### Adjusting strain along [110] under uniaxial stress to reach a target transverse strain in BaNi2As2 (I4/mmm)

Using MACE-MPA-0 in MACE 0.3.16, runs on BaNi2As2 (I4/mmm) are made at several values of strain along [110] under uniaxial stress until the transverse strain comes to −0.435 %, within 0.100 %. It should be recorded that runs were possible at -2.4, -1.2, +1.2 and +2.4 % and at no other settings.

At +2.4 %, the result was −0.936 %.

It is known that a crystal that is stretched in one direction usually shrinks across it. As the present value is too low, the search moved to −1.2 %, which gave 0.508 %.

According to a linear estimate based on the last two runs, the target lies at about +1.2 %. The nearest possible setting is +1.2 %, and it gave −0.478 %.

This result falls within the accepted tolerance around the target of −0.435 %. No further setting was tested.